The share of Zr replaced by Hf required for a set density in ZrTiH2 (Pm)

Exercise: at which share of Zr replaced by Hf does the density of ZrTiH2 (Pm) reach 8.3 g/cm³, within 0.2 g/cm³? We answer this with PBE calculations in VASP 6.6.1. Consider only 0, 33.3, 66.7 and 100 %, since runs at any other setting are not possible here.

Start with 66.7 %. The result is 7.3 g/cm³. This is too low. One run does not show which direction raises the value, so a second run is made at 0 %. It gives 5.0 g/cm³. A straight line through the last two runs reaches the target at about 96 %. The nearest available setting is 100 %, which gives 8.4 g/cm³. The result is within the tolerance of the target value, so no further run is needed. The search took three runs.